Goal of this workflow: a lattice thermal conductivity at 300 K of 6.9 W/(m K) (within 0.1 W/(m K)) for YPtSb (half-Heusler), reached by adjusting the pressure. Each run is a PET-OMAD-S calculation in UPET. The set of settings that can be run is fixed to 0, 0.5, 1, 1.5 and 2 GPa.

The first run, at 0 GPa, gives 6.4 W/(m K). With the first run at the end of the range already too low, every remaining candidate lies on one side. The workflow picks 0.5 GPa and obtains 6.7 W/(m K). The last two results, joined by a straight line, point to about 0.83 GPa. Running at the nearest available setting, 1 GPa, gives 6.9 W/(m K). The result falls within the tolerance, which completes the search.

Here is the full list of runs described above, from first to last.

```
pressure (GPa)  lattice thermal conductivity at 300 K (W/(m K))
0                                                           6.4
0.5                                                         6.7
1                                                           6.9
```